Finding a target density among crystals of space group R-3m

Which of 13 crystals of space group R-3m has a density of 10.24 g/cm³, within 0.30 g/cm³? The density is calculated for one candidate at a time, with PBE in VASP 6.6.1. Each candidate's mean atomic mass is available beforehand and is shown in the table.

```
candidate  mean atomic mass (u)
SiP5                      30.49
NdBi2S3                  109.73
InTe2Cl                  101.37
Zr3S2                     67.56
CaLa2Cd3                 109.19
Cr2GeN2                   40.93
Re                       186.21
Si2BiTe5                 112.89
Zn2S                      54.27
ScAl2P3                   31.97
SbTe2O3                   70.83
GaAlAs2                   61.64
Pt2SnSe3                 124.30
```

For crystals of space group R-3m, earlier results indicate that a higher mean atomic mass mostly goes with a higher density, and the choice of candidates is guided by this. Starting with CaLa2Cd3, the density is found to be 6.19 g/cm³. This is too low, so a crystal with a higher mean atomic mass is chosen next: Pt2SnSe3, with a mean atomic mass of 124.30 u. It gives 10.09 g/cm³. With this value the target of 10.24 g/cm³ is met within the tolerance, and this crystal is taken as the one sought.